The target is a band gap of 3.39 eV, with a tolerance of 0.10 eV, and the candidates are 9 crystals that contain sulfur. Their band gap is calculated individually with HSE06@PBE in GPAW. Before these calculations, the structures were relaxed with PBE.

The table below gives the known mean atomic mass of every candidate.

| candidate | mean atomic mass (u) |
|---|---|
| Sb2Te2S (C2/m) | 106.16 |
| Na2TaNbS6 (R3) | 51.22 |
| Zn4TeSeS2 (Pm) | 66.53 |
| Ge6Te3Se2S (C2) | 84.05 |
| Mg2TeS (P-4m2) | 52.07 |
| AlGaCdS4 (I-4) | 48.19 |
| GeSeS (I2_12_12_1) | 61.22 |
| MgCdTeS (Cm) | 74.09 |
| NaLuS2 (R-3m) | 65.52 |

Earlier results for crystals that contain sulfur show that those with a higher mean atomic mass mostly have a smaller band gap. This guides the choice of the next candidate.

Sb2Te2S is calculated first and gives 0.41 eV. Since the value is too low, the search moves to a lower mean atomic mass and takes Mg2TeS (52.07 u), which yields 2.41 eV. Being below the target, the result points to a crystal with a lower mean atomic mass. For AlGaCdS4, with 48.19 u, the calculation gives 3.33 eV. Since this crystal matches the target of 3.39 eV, the search concludes with it.